This section locates, by PBEsol calculations in SIESTA 5.4.2, the share of Te replaced by S for which the formation energy of Bi4Sb2Te9 (single layer) equals -0.2996 eV/atom within 0.0100 eV/atom. Calculations are available only at 0, 22.2, 66.7, 88.9 and 100 %.

At 100 %, the first calculation yields -0.3649 eV/atom. Because the first run, at the end of the range, produced a value below the target, the search continued on the only side left. The run at 88.9 % gave -0.3060 eV/atom. With this, the search for -0.2996 eV/atom is complete after two runs.